Screening crystals of three elements for a target band gap

Goal: among 16 crystals of three elements, find one with a band gap of 4.722 eV within 0.200 eV. Each candidate is calculated in turn with HSE06@PBE using GPAW. Geometries come from an earlier relaxation with PBEsol.

Listed below: the known mean atomic mass of all candidates.

```
candidate  structure  mean atomic mass (u)
BaSeS3        P2_1/m                 62.50
HfGeO4         P-6m2                 52.52
Sn3CO8            C2                 41.34
Zn4Se3O        P-43m                 64.30
MgZnSe2       Pmn2_1                 61.91
LiBO2          I-42d                 12.44
Li2HfO3         Immm                 40.06
HfSi3O8          R3m                 32.56
LuPO4         P6_422                 44.99
Rb2PtF6        P-3m1                 53.33
Zn2SeS            Cm                 60.45
CsAuO         I4/mmm                115.29
Ca3SbN         Pm-3m                 51.20
Al5GaN6         P31m                 24.06
Hf2N2O        Cmc2_1                 80.20
Si3GeO8         P2/m                 23.74
```

Among crystals of three elements, earlier results show that a higher mean atomic mass mostly goes with a smaller band gap, and the choice follows this.

1. For Zn4Se3O, the first candidate, the band gap is 1.307 eV.
2. That is too low, so a crystal with a lower mean atomic mass is next: Al5GaN6, whose mean atomic mass is 24.06 u. It gives 5.132 eV.
3. Linear estimate: a mean atomic mass near 28.37 u. The closest remaining candidate is HfSi3O8 at 32.56 u, which yields 6.106 eV.
4. This time the rule fails: HfSi3O8 moves away from the target, so more than mean atomic mass is at play. The search proceeds. Since the result exceeds the target, LuPO4 follows, with a higher mean atomic mass of 44.99 u, and yields 7.193 eV.
5. Contrary to the rule of thumb, LuPO4 takes the result away from the target, showing that mean atomic mass is not the whole story. Searching continues. Since the result exceeds the target, BaSeS3 follows, with a higher mean atomic mass of 62.50 u, and yields 1.817 eV.
6. Drawing a straight line through the last two points suggests a mean atomic mass of roughly 53.04 u, so Rb2PtF6 (53.33 u) is next. It gives 4.820 eV.

This is the crystal that was looked for. It meets 4.722 eV, and the search needed six runs.